We search 12 films that contain magnesium for one with a surface energy of 0.498 J/m², allowing 0.060 J/m² either way. Each candidate is calculated on its own, with PBE in GPAW 26.7.0. The table below lists the mean nearest-neighbour distance for each candidate, taken from earlier calculations.

```json
[
  {"candidate": "LaMgAlAu(110)", "crystal structure": "F-43m", "film": "12.7 Å", "mean nearest-neighbour distance (Å)": 2.982},
  {"candidate": "MgSiAs2(110)", "crystal structure": "I-42d", "film": "4.2 Å", "mean nearest-neighbour distance (Å)": 2.360},
  {"candidate": "MgB2(11-20)", "crystal structure": "P6/mmm", "film": "4.6 Å", "mean nearest-neighbour distance (Å)": 1.914},
  {"candidate": "MgAl2Cu(001)", "crystal structure": "Cmcm", "film": "3.6 Å", "mean nearest-neighbour distance (Å)": 2.548},
  {"candidate": "SrMgTeSe(11-20)", "crystal structure": "R3m", "film": "4.3 Å", "mean nearest-neighbour distance (Å)": 2.710},
  {"candidate": "MgHg2Te2Se(100)", "crystal structure": "I-4m2", "film": "4.6 Å", "mean nearest-neighbour distance (Å)": 2.704},
  {"candidate": "Li2MgGe2Sn(11-20)", "crystal structure": "R3m", "film": "4.5 Å", "mean nearest-neighbour distance (Å)": 2.682},
  {"candidate": "MgSiN2(100)", "crystal structure": "Pna2_1", "film": "8.0 Å", "mean nearest-neighbour distance (Å)": 1.778},
  {"candidate": "MgSnPb4S6(110)", "crystal structure": "P2/m", "film": "3.6 Å", "mean nearest-neighbour distance (Å)": 2.609},
  {"candidate": "MgTe(110)", "crystal structure": "zinc blende", "film": "9.2 Å", "mean nearest-neighbour distance (Å)": 2.760},
  {"candidate": "MgSiO3(10-11)", "crystal structure": "R-3", "film": "7.9 Å", "mean nearest-neighbour distance (Å)": 1.788},
  {"candidate": "MgCdSeS(11-20)", "crystal structure": "R3m", "film": "8.4 Å", "mean nearest-neighbour distance (Å)": 2.473}
]
```

We can use a trend seen in earlier results for films that contain magnesium. Those with a larger mean nearest-neighbour distance mostly have a lower surface energy, which tells us where to look.

Our first candidate, MgHg2Te2Se(100), gives 0.141 J/m². To bring the value up, we go to a crystal with a smaller mean nearest-neighbour distance: MgAl2Cu(001), at 2.548 Å. This gives 1.427 J/m². A linear estimate based on the last two results points to a mean nearest-neighbour distance of about 2.661 Å. We pick Li2MgGe2Sn(11-20), whose mean nearest-neighbour distance of 2.682 Å is nearest among the remaining crystals, and get 0.512 J/m². So this is the crystal we were looking for, and the search stops here after three runs.